The formation energy of crystals of space group Pn-3m and the search for a prescribed value

The following question is considered: which of 13 crystals of space group Pn-3m has a formation energy of -0.30 eV/atom, within 0.06 eV/atom? The formation energy is obtained with PBEsol in VASP, one candidate after another.

For all candidates the mean atomic mass is known in advance. The values are given in the following table.

```
candidate    mean atomic mass (u)
Na3LiTe2                     55.2
Eu2Cl3F                      71.5
Ca3MgGe2                     48.3
AlGa3Au2                    105.0
Sn3Sb2                      119.9
Sn3P2                        83.6
Na3LiO2                      18.0
Co2SiGe3                     60.6
Al3GaAu2                     90.8
Hg3Bi2                      203.9
Co2Si3Ge                     45.8
Sn3Bi2                      154.8
Ni3Cu2PdSn2                  80.9
```

Earlier results for crystals of space group Pn-3m show that those with a higher mean atomic mass mostly have a higher formation energy. This is used to guide the choice of candidates.

As the first candidate, Ca3MgGe2 is taken. Its formation energy comes out as -0.50 eV/atom. This result is too low, so a crystal with a higher mean atomic mass is taken next: Na3LiTe2, with a mean atomic mass of 55.2 u. It gives -0.89 eV/atom. For Na3LiTe2, the result departs from the target instead of approaching it. The mean atomic mass therefore cannot be the sole guide, and the search goes on. A crystal with a higher mean atomic mass is needed because the last value is too low. The choice falls on Al3GaAu2 (mean atomic mass 90.8 u), which gives -0.40 eV/atom. A straight line through the last two results places the target at a mean atomic mass of about 98.1 u. Of the candidates left, AlGa3Au2 comes nearest, with 105.0 u, and it gives -0.29 eV/atom. The result lies within the tolerance of the target, so this is the crystal that was looked for, and the search is concluded after four runs.